Finding a target band gap among crystals that contain cadmium

Calculations in GPAW 26.7.0 with PBEsol give the band gap of one candidate at a time. The search covers 13 crystals that contain cadmium. The target is 2.32 eV, within 0.09 eV. All structures come from an earlier relaxation with PBE. We already have the mean atomic mass for all candidates:

| candidate | structure | mean atomic mass (u) |
|---|---|---|
| CdHgSb2S4Cl2 | Pmn2_1 | 75.6 |
| Cd5HgTe6 | P3m1 | 127.4 |
| Al2CdS4 | spinel | 42.1 |
| Cd2AgAuBi2 | R3m | 157.9 |
| Mg3CdTe4 | P-43m | 87.0 |
| CdPbF4 | P4/mmm | 65.9 |
| Lu2ScCd9 | P-3m1 | 117.2 |
| Cd2SiSnN4 | Pc | 53.5 |
| HgCdTe2 | Pmn2_1 | 142.1 |
| CdPbSe2 | Pmn2_1 | 119.4 |
| CdPdPtSb | P3m1 | 133.9 |
| CsNaCd8Sb6 | Pmmm | 111.6 |
| MgCdGe2O4 | Pm | 43.2 |

We can use a trend here. Earlier results for crystals that contain cadmium show that the band gap is mostly smaller where the mean atomic mass is higher. This points to the next candidate.

First up: CdHgSb2S4Cl2, with a band gap of 1.38 eV.

This falls short. A lower mean atomic mass should help, so Al2CdS4 is tried. Its mean atomic mass is 42.1 u, its result 2.35 eV.

That is close enough to 2.32 eV. The search ends after two runs.